## Tuning the density of TiPdSi2 (Pmc2_1) by varying the strain along [001] under uniaxial stress

For TiPdSi2 (Pmc2_1), the strain along [001] under uniaxial stress was varied to bring the density to 5.95 g/cm³, within 0.01 g/cm³. Each run was an r2SCAN calculation in the unnamed code. The only settings at which runs could be carried out were -3.6, -2.4, -1.2 and 0 %.

A first run was made at −2.4 %. It gave 5.98 g/cm³. At this point the value was too high. From physics, stretching a crystal usually lowers its density. Following this, 0 % was run next and gave 5.92 g/cm³. The last two runs, joined by a straight line, pointed to about −1.2 %. Since the nearest available setting was −1.2 %, the run was made there. It gave 5.95 g/cm³. This was within the tolerance of the target, so the search ended.